Search for the thickness of a film with (100) faces that gives TiSi (Pnma) a target mean nearest-neighbour distance

The question is at which thickness of a film with (100) faces the mean nearest-neighbour distance of TiSi (Pnma) reaches 2.4524 Å, within 0.0010 Å. Calculations with PET-MAD-S 1.6 in UPET 0.3.1 answer it. The set of accessible settings is limited to 6.5, 9.8, 13.1 and 16.3 Å.

The first run is made at 16.3 Å. It gives 2.4615 Å.

Run 1 used the outermost setting. The value was above the target. Settings past this end do not exist. The search therefore continues inward with 13.1 Å. This run gives 2.4586 Å.

Moving on in the same direction, the next run is at 6.5 Å. The result is 2.4400 Å.

Between 6.5 Å and 13.1 Å the result crosses the target. The run at 9.8 Å falls in this interval. It yields 2.4527 Å.

This matches the target of 2.4524 Å closely enough. The search ends.